## Searching crystals that contain zirconium for a given formation energy

For 11 crystals that contain zirconium I look for a formation energy of -0.39 eV/atom, allowing 0.09 eV/atom. The formation energy is calculated in CP2K with PBEsol, one candidate after another.

I list the mean nearest-neighbour distance of each candidate as found in earlier calculations.

| candidate | structure | mean nearest-neighbour distance (Å) |
|---|---|---|
| ZrRe2 | P6_3/mmc | 2.734 |
| Lu4ZrSe4O4 | C2/m | 2.342 |
| ZrHfPb2O6 | R3m | 2.125 |
| ZrSiGeSnO8 | P1 | 1.745 |
| ZrTaVSi6 | P2 | 2.546 |
| ZrTiGe2O6 | Pmm2 | 1.958 |
| ZrTi3Si4 | P2_1/m | 2.502 |
| ZrNb2Mo3N6 | P3m1 | 2.169 |
| Zr2TiTaSi4 | Pm | 2.537 |
| BaZrAg2Sb4 | P4mm | 3.000 |
| Sr2ZrSnO6 | I4/m | 2.186 |

I choose candidates with the help of earlier results for crystals that contain zirconium: in these, the mean nearest-neighbour distance and the formation energy mostly rise together, so a larger mean nearest-neighbour distance points to a higher formation energy. For ZrNb2Mo3N6, the first candidate, the result is -0.88 eV/atom. To bring the value up I take ZrTi3Si4, whose mean nearest-neighbour distance of 2.502 Å is larger. It yields -0.87 eV/atom. Since the result lies below the target, I choose a candidate with a larger mean nearest-neighbour distance. It is ZrRe2 (2.734 Å), and the result is -0.35 eV/atom. This crystal fits -0.39 eV/atom, and it ends the search after three runs.